Search among crystals of space group P3m1 that contain phosphorus for a wanted minimum direct gap

The task was to find which of 12 crystals of space group P3m1 that contain phosphorus had a minimum direct gap of 0.34 eV, within 0.06 eV. The minimum direct gap was calculated with HSE03 in VASP for one candidate at a time. Before these calculations, the structures were relaxed with PBEsol. The following table lists the mean atomic mass, already known for each candidate.

```
candidate  mean atomic mass (u)
Al3Sb2P                    59.2
GaIn5As5P                  87.5
GaInP2                     61.6
GaIn2P3                    65.4
Al2InAs2P                  58.3
Ga2AsP                     61.3
GaBP2                      35.6
GaIn2AsP2                  72.7
AlIn3As3P                  78.4
GaAlP2                     39.7
AlIn2P3                    58.3
In3As2P                    87.5
```

The choice of the next candidate followed earlier results for crystals of space group P3m1 that contain phosphorus, in which a higher mean atomic mass was mostly accompanied by a smaller minimum direct gap.

We started with GaBP2, which gave 1.03 eV.

Since the value was too high, the next candidate had a higher mean atomic mass. This was AlIn2P3, with a mean atomic mass of 58.3 u, and it gave 1.91 eV.

Against expectation from the rule of thumb, the value for AlIn2P3 moved away from the target, so other factors besides mean atomic mass played a part. The search was continued. Because the last result was too high, GaIn5As5P, with a higher mean atomic mass of 87.5 u, was calculated next and gave 0.31 eV.

With this result close enough to 0.34 eV, the search among the crystals was complete.